Among 8 crystals that contain lithium, we seek one with a band gap of 1.5 eV (within 0.2 eV). Candidates are calculated singly, with LDA in ABINIT, until one meets this. The calculations use structures that had previously been relaxed with r2SCAN.

The table below gives the mean atomic mass of each candidate, which is known in advance.

| candidate | structure | mean atomic mass (u) |
|---|---|---|
| LiZnP | half-Heusler | 34 |
| LiInS2 | R-3m | 46 |
| Li2TiN2 | P-3m1 | 18 |
| Li6BrClO2 | P4/mmm | 19 |
| LiPt2Sn | P6_3/mmc | 129 |
| K3LiO2 | Pn-3m | 26 |
| LiBO2 | P2_1/c | 12 |
| Li2AgBi | F-43m | 83 |

For crystals that contain lithium, previous results indicate that the band gap is mostly smaller where the mean atomic mass is higher. The search makes use of this when choosing the next crystal.

The first candidate is LiPt2Sn, whose band gap comes out as 0.0 eV. As the result lies below the target, the next choice is Li2AgBi, with a lower mean atomic mass of 83 u. It gives 0.0 eV. That is too low, so the next candidate is a crystal with a lower mean atomic mass: LiInS2, whose mean atomic mass is 46 u. It gives 1.5 eV. That matches the target, 1.5 eV, and the search ends here.